## A worked example: biaxial strain in the (001) plane and the effective hole mass of HfTi3O8 (P2/m)

Our question: at what biaxial strain in the (001) plane does the effective hole mass of HfTi3O8 (P2/m) reach 2.32 mₑ, within 0.04 mₑ? We answer it with PBEsol calculations in GPAW. Keep in mind that we cannot pick any setting we like. Runs exist for -1.5, -1, -0.5 and 0 % and nothing else.

The first run is at 0 %. It gives 2.20 mₑ.

The first run sat at the edge of the available settings. Its result was too low, so every remaining candidate lies on one side. We try -1 % and get 2.56 mₑ.

A linear estimate gives about -0.33 %. We pick -0.5 %, the closest available setting. The run gives 2.32 mₑ.

This is within the tolerance, and the search ends. In total we made three runs.